**The band gap across crystals of space group R-3: a search for one value**

Among 15 crystals of space group R-3, we look for one with a band gap of 5.74 eV, within 0.20 eV. We calculate candidates one by one with WC in Quantum ESPRESSO 7.5. PBEsol supplies the relaxed structures on which these calculations rest.

We already know the mean atomic mass of every candidate, as the table shows.

```json
[
  {"candidate": "Li8PbO6", "mean atomic mass (u)": 24},
  {"candidate": "Li8SnO6", "mean atomic mass (u)": 18},
  {"candidate": "GaInO3", "mean atomic mass (u)": 47},
  {"candidate": "Li2TaNbO6", "mean atomic mass (u)": 38},
  {"candidate": "Li2NbOsO6", "mean atomic mass (u)": 39},
  {"candidate": "AlRuBi2O6", "mean atomic mass (u)": 64},
  {"candidate": "Al2O3", "mean atomic mass (u)": 20},
  {"candidate": "AgBiO3", "mean atomic mass (u)": 73},
  {"candidate": "AlGaO3", "mean atomic mass (u)": 29},
  {"candidate": "Li3SbS3", "mean atomic mass (u)": 34},
  {"candidate": "Al3GaO6", "mean atomic mass (u)": 25},
  {"candidate": "Li3SbSe3", "mean atomic mass (u)": 54},
  {"candidate": "Ti3NiS6", "mean atomic mass (u)": 39},
  {"candidate": "ScAlIn2O6", "mean atomic mass (u)": 40},
  {"candidate": "CaPdF6", "mean atomic mass (u)": 33}
]
```

The choice follows a trend seen in earlier results for crystals of space group R-3. Those with a higher mean atomic mass mostly have a smaller band gap.

The first candidate is Al3GaO6. It gives 4.65 eV.

Too low. A lower mean atomic mass should help, so we try Al2O3 (20 u) and get 5.82 eV.

The result lies within the tolerance of the target, which makes this the crystal we seek.